### Finding the share of Sr replaced by Ba that gives SrS (rock salt) a chosen lattice parameter a

Calculations with r2SCAN in GPAW 26.7.0 are used to find the share of Sr replaced by Ba at which the lattice parameter a of SrS (rock salt) comes to 6.17 Å, within 0.02 Å. Runs are possible at 0, 25, 75 and 100 %, and not at any setting in between.

The result of the first run, at 100 %, is 6.44 Å. The first run used a setting at one end of the available range, and its result was too high. Only settings on one side of it remain, so the next run uses 25 %, which gives 6.16 Å.

Since this falls within the tolerance, the search is complete after two runs. Between the runs, the value would equal 6.17 Å at roughly 27.7 %.